Among 13 crystals that contain gold, a crystal with an elastic constant C13 within 3 GPa of 75 GPa is sought. Each candidate is calculated in turn with PET-OMat-S, using UPET. The volume per atom of each candidate, known from earlier calculations, is listed below.

| candidate | structure | volume per atom (Å³) |
|---|---|---|
| Fe3Au3O8 | R32 | 13.0 |
| InAu2BiSb2 | R3m | 27.2 |
| Co7Au2Sn3 | P3m1 | 14.8 |
| Zn3Ni3AuPt | P-4m2 | 13.4 |
| Mn2CuAuAs2 | P-4m2 | 16.4 |
| Cu6Au | R-3m | 13.0 |
| ThAl2Au2 | P4/nmm | 20.4 |
| Zn2CuAuGe2 | R3m | 17.8 |
| AuPb | NiAs type | 26.6 |
| Ag5AuSn6 | P-3m1 | 24.2 |
| GaAuSe2 | P-3m1 | 21.1 |
| Cu2Au2SnSb | I4mm | 18.9 |
| ZrInAuPd | P4mm | 19.8 |

Since earlier results for crystals that contain gold mostly pair a larger volume per atom with a lower elastic constant C13, the candidates are chosen accordingly.

For the first candidate, Ag5AuSn6, the elastic constant C13 comes out as 42 GPa.

The value is too low, so we turn to Cu2Au2SnSb, whose volume per atom is smaller at 18.9 Å³. Its result is 77 GPa.

This crystal satisfies the tolerance and is the one looked for, and the search concludes after two runs.